To find the strain along [110] under uniaxial stress that gives MgF2 (rutile) a band gap of 7.76 eV (within 0.01 eV), we ran a series of r2SCAN calculations in Quantum ESPRESSO 7.5. Keep in mind that the geometries come from an earlier relaxation with PBE. Only the settings -0.8, 0, +0.8 and +1.6 % can be used here, so any value in between has to be judged from these runs.

A first calculation at 0 % returns 7.79 eV.

Too high. One run is not enough to know which way to go, so the next run is at +0.8 %. It gives 7.77 eV.

This falls inside the tolerance, so no further runs are needed. In total the search took two runs.